**A search for a set density across crystals that contain sulfur**

Goal: pick, from 13 crystals that contain sulfur, a crystal with a density of 7.57 g/cm³ within 0.20 g/cm³. The density comes from PBEsol runs in the unnamed code, one candidate at a time.

The table below lists the known mean atomic mass of each candidate.

<table>
<tr><th>candidate</th><th>mean atomic mass (u)</th></tr>
<tr><td>Cd5TeSe2S2 (I-4m2)</td><td>91</td></tr>
<tr><td>Ga2S3 (I4_1md)</td><td>47</td></tr>
<tr><td>Zn2Cd5Se6S (R3m)</td><td>86</td></tr>
<tr><td>TlBiS2 (P6_3/mmc)</td><td>119</td></tr>
<tr><td>KSbS2 (C2/c)</td><td>56</td></tr>
<tr><td>Pt2SeS (P-6m2)</td><td>125</td></tr>
<tr><td>Pb2SO5 (C2/m)</td><td>66</td></tr>
<tr><td>Li12Au4SO11 (Amm2)</td><td>39</td></tr>
<tr><td>Ge2SnS3 (P-3m1)</td><td>60</td></tr>
<tr><td>SnCS4 (C2/m)</td><td>43</td></tr>
<tr><td>ZnCd3HgS5 (Cm)</td><td>76</td></tr>
<tr><td>Zn2Cd2TeS3 (P3m1)</td><td>72</td></tr>
<tr><td>Zn8Se3S5 (P3m1)</td><td>58</td></tr>
</table>

Within crystals that contain sulfur, a higher mean atomic mass mostly means a higher density, as earlier results show. This trend steers the selection. The first calculation, for Ge2SnS3, returns a density of 4.86 g/cm³. The value undershoots, so we select Cd5TeSe2S2, whose mean atomic mass of 91 u is higher. This gives 5.45 g/cm³. Too low. The next choice is TlBiS2, with a higher mean atomic mass of 119 u, and it returns 7.59 g/cm³. The result lies within the tolerance, so this is the crystal we look for, found after three runs.